Calculations with BLYP in SIESTA were used to determine the biaxial strain in the (100) plane at which SiGeO4 (Cc) attains a density of 3.006 g/cm³, within 0.008 g/cm³. Only the settings -1, 0, +1 and +2 % are accessible in the present set of runs.

At 0 %, the initial calculation yields 2.952 g/cm³. At this stage the result was too low. It is known that stretching a crystal usually lowers its density, so -1 % was chosen next, giving 3.002 g/cm³. The result agrees with the target of 3.006 g/cm³ within the tolerance, so the search stopped here.